# Picking out one of the crystals that contain gallium by its degree of spin polarisation near the Fermi level

So here's the problem: of 9 crystals that contain gallium, which one has a degree of spin polarisation near the Fermi level of 48 %, to within 2 %? We'll compute the degree of spin polarisation near the Fermi level one candidate at a time, with LDA in Quantum ESPRESSO 7.5. One thing to keep in mind: the structures were relaxed beforehand with a different method, PBEsol. For each candidate the mean atomic mass is already available, as listed below.

| candidate | structure | mean atomic mass (u) |
|---|---|---|
| GaFe | P2_13 | 63 |
| GaFe3C | Pm-3m | 50 |
| MnGa2SiO6 | P-6m2 | 32 |
| GaFe2Au | Heusler | 95 |
| GaCo2NiN | P4/mmm | 52 |
| Mn2GaNiN | P4/mmm | 50 |
| La2MnGa6 | Fm-3m | 83 |
| V2AlGaO6 | R3 | 29 |
| GaFe2Co | Heusler | 60 |

So for crystals that contain gallium, the earlier results suggest a rule: when the mean atomic mass is higher, the degree of spin polarisation near the Fermi level is mostly higher too. We use that to pick candidates.

Let's begin with GaFe2Co. Its degree of spin polarisation near the Fermi level is 59 %.

The value is above the target, so we move to GaFe3C, with its lower mean atomic mass of 50 u. It gives 48 %.

Since the result is within the tolerance of the target value, this is the crystal we wanted.